For ZnSnSb2 (I-42d), I searched for the pressure that sets its minimum optical phonon frequency to 26.3 cm⁻¹, within 0.8 cm⁻¹, using PBEsol in VASP. The settings available to me were limited to 0, 1, 2 and 4 GPa.

I started at 0 GPa and got 42.8 cm⁻¹.
At the edge of the available range, the first setting gives a value above the target. The search is thus restricted to one side. Setting 1 GPa is tried next and yields 39.5 cm⁻¹.
A straight line through the last two runs reaches the target at about 5.0 GPa. The nearest setting available is 4 GPa, and it gives 26.8 cm⁻¹.
This falls within the tolerance, and I stopped there.

Laid out in one place, and in the order in which they were made, the runs look like this.

```
pressure (GPa)  min. optical phonon at Γ (cm⁻¹)
0                                          42.8
1                                          39.5
4                                          26.8
```